The task is to find the strain along [010] under uniaxial stress that gives CuAuSn8 (C222) a transverse strain of 0.463 %, to within 0.060 %. The transverse strain is calculated with SevenNet-0 in SevenNet 0.13.0. Only the settings -1.6, -0.8, +0.8 and +1.6 % can be computed.

Starting at +1.6 %, we obtain -0.508 %.

At this stage the value is too low. Because a crystal that is stretched in one direction usually shrinks across it, the search moves to -0.8 %. The result is 0.278 %.

By a linear estimate, the target lies at about -1.36 %. The closest setting we can use is -1.6 %, which gives 0.563 %.

The search therefore finds no suitable setting. The target of 0.463 % lies between the results of the adjacent settings -1.6 % and -0.8 %. Both lie outside the tolerance. The closer one is -1.6 %, which yields 0.563 %. Interpolating linearly between the two gives about -1.32 %.